# Picking from crystals of space group P1 the crystal closest to a target band gap

We look among 8 crystals of space group P1 for one whose band gap is 3.5 eV, to within 0.1 eV. Each candidate is calculated separately with PBE in VASP. From earlier calculations, the volume per atom of each candidate is already known:

```
candidate,volume per atom (Å³)
Ga5Sb2AsP2,24.719
SiGeSn2O8,19.921
AlGa5In2O12,11.696
Al3In3AsP5,23.864
Sc2AlIn3N6,14.548
Mg4Si3GeN8,11.127
MgZn2HgSe2S2,24.194
AlGaBiP,26.548
```

The choice is guided by earlier results for crystals of space group P1, in which a larger volume per atom mostly meant a smaller band gap.

Starting with Sc2AlIn3N6, we get a band gap of 1.7 eV.

Since that is too low, we pick a crystal with a smaller volume per atom, namely Mg4Si3GeN8 at 11.127 Å³. It gives 3.6 eV.

So this is the crystal we were looking for.